We want to find the biaxial strain in the (010) plane at which the minimum direct gap of Si2GeO6 (C222) reaches 4.357 eV, within 0.005 eV. To answer this, we run calculations with PBEsol+D3(BJ) in SIESTA. The calculations use crystal structures that we relax beforehand with PBEsol. Our runs are limited to the settings -1.6, -0.8, 0, +0.8 and +1.6 %.

At 0 %, our first run yields 4.346 eV. This is too low, and one run does not show which way to move, so we make a second run at −0.8 %. It gives 4.372 eV. The target of 4.357 eV lies between the results for −0.8 % and 0 %, two neighbouring settings, but neither result falls within the tolerance. The closest is 0 %, with 4.346 eV. A straight line between the two results reaches the target at about −0.34 %.